The following question is considered: which of 12 crystals of space group P-4m2 has a bulk modulus of 84.8 GPa, within 5.0 GPa? The bulk modulus is obtained with SevenNet-l3i5 in SevenNet, one candidate after another. The table below lists the mean nearest-neighbour distance of the candidates, as obtained in earlier calculations.

```
candidate,mean nearest-neighbour distance (Å)
SiGe3,2.44
InAlN2,1.99
GaInSb2,2.75
GaInBi2,2.83
GaInN2,2.04
Al4AsP3,2.39
Fe3Ni3Pt2,2.58
La2O3,2.42
GaInAs2,2.56
LiMg2In2Ni3,2.69
AlBP2,2.05
GaInP2,2.45
```

The choice is guided by a trend seen in earlier results for crystals of space group P-4m2: among them, a larger mean nearest-neighbour distance mostly goes with a lower bulk modulus.

The search begins with GaInP2, and its bulk modulus is found to be 62.5 GPa. To raise the result, a crystal with a smaller mean nearest-neighbour distance is required, and Al4AsP3, with 2.39 Å, is selected. It gives 82.8 GPa. Since this value lies within the tolerance, the crystal is identified as the one that was sought, two runs having been made in all.